At which biaxial strain in the (001) plane does the maximum zone-centre phonon frequency without LO shift of ScAl2GaN4 (P-42m) reach 683.75 cm⁻¹, within 0.80 cm⁻¹? We answer this with PBEsol calculations in Quantum ESPRESSO. Runs can be performed at 0, +1.2, +2.4 and +3.6 %, but not at any intermediate setting.

Our first run is at 0 % and gives 698.73 cm⁻¹. The first run used an end setting of the range and gave a value that is too high, so only settings on one side remain. We therefore continue with +2.4 %, which gives 686.94 cm⁻¹. By a linear estimate the target lies near +3.0 %. The nearest setting we can use is +3.6 %, which gives 683.61 cm⁻¹. That result meets the target of 683.75 cm⁻¹ within the tolerance, and we stop after three runs.